This search covers 9 crystals of space group P3m1 and looks for a lattice thermal conductivity at 300 K of 3.25 W/(m K) within 0.40 W/(m K), using PET-OMAD-S as implemented in UPET 0.3.1 for one candidate after another.

From earlier calculations we already know the transverse speed of sound of every candidate. Here they are:

| candidate | transverse speed of sound (km/s) |
|---|---|
| Al6Sb2AsP3 | 3.099 |
| ScAlInN3 | 4.494 |
| Mg2Zn2TeS3 | 2.374 |
| AlGaBiAs | 1.974 |
| In6Sb2AsP3 | 2.066 |
| Ga6Sb2AsP3 | 2.646 |
| ZnCdTe2 | 1.728 |
| Al2Ga4Sb3P3 | 2.572 |
| HgZnTe2 | 1.507 |

Among crystals of space group P3m1, a higher transverse speed of sound mostly goes with a higher lattice thermal conductivity at 300 K, according to earlier results. This tells us where to look first. We start with Ga6Sb2AsP3, which gives 13.85 W/(m K). That is too high, so next we take a crystal with a lower transverse speed of sound: HgZnTe2, whose transverse speed of sound is 1.507 km/s. It gives 1.20 W/(m K). Fitting a straight line to the last two results gives an estimated transverse speed of sound of 1.692 km/s. ZnCdTe2, at 1.728 km/s, is the best match left. It yields 3.51 W/(m K). That is close enough to 3.25 W/(m K), and this crystal is the one we were after.